Aim: find the biaxial strain in the (001) plane at which BaClF (P4/nmm) has a band gap of 5.336 eV (tolerance 0.006 eV). Method: PBEsol, run in Quantum ESPRESSO 7.5. The available settings are 0, +0.75, +1.5 and +2.25 %. No runs are possible between or beyond them.

Run 1, at +1.5 %, gives 5.298 eV. That is below the target. With only one point the direction is unclear, so a second run at 0 %, giving 5.224 eV. From a linear estimate the target lies at about +2.27 %. The run at +2.25 %, as near as is available, gives 5.337 eV. That meets the target of 5.336 eV within tolerance. No further runs needed.